# Finding the right strain along [100] under uniaxial stress for a chosen volume per atom in SiO2 (C222_1)

The goal is a volume per atom of 14.914 Å³ for SiO2 (C222_1), give or take 0.020 Å³. The question is what strain along [100] under uniaxial stress gets there. We use BKS calculations in LAMMPS to find out. Runs were possible at a fixed set of settings only. These were -1, -0.5, 0, +0.5 and +1 %.

The first run is at -1 %. It gives 14.609 Å³. The current value is too low. Here the physics helps, since stretching a crystal usually gives it more volume. The next setting is therefore -0.5 %. It gives 14.705 Å³. Draw a straight line through the last two points. It reaches the target near +0.59 %. At +0.5 %, the nearest option, the result is 14.908 Å³. This is close enough to the target of 14.914 Å³. The search stops after three runs.